Finding the biaxial strain in the (0001) plane at which SiO2 (P3_121) reaches a target band gap

The question here is the biaxial strain in the (0001) plane at which the band gap of SiO2 (P3_121) comes to 6.162 eV, within 0.004 eV. It is answered by calculations with r2SCAN+rVV10 in VASP. The structures entering these calculations are those obtained earlier by relaxation with PBE. Calculations can be done at -1.5, -1, -0.5 and 0 % and at no other setting.

Starting at 0 %, the result is 6.129 eV. A value that is too low at the outermost setting leaves a single direction open. The search therefore continues with -1 % and obtains 6.188 eV. By a linear estimate from the last two runs, the target lies at about -0.56 %. The next run is at -0.5 %, the nearest available setting, and gives 6.160 eV. This is within the tolerance, and the search ends.

The following table gives each of these runs in order of execution.

```
strain (%)  band gap (eV)
0                   6.129
-1                  6.188
-0.5                6.160
```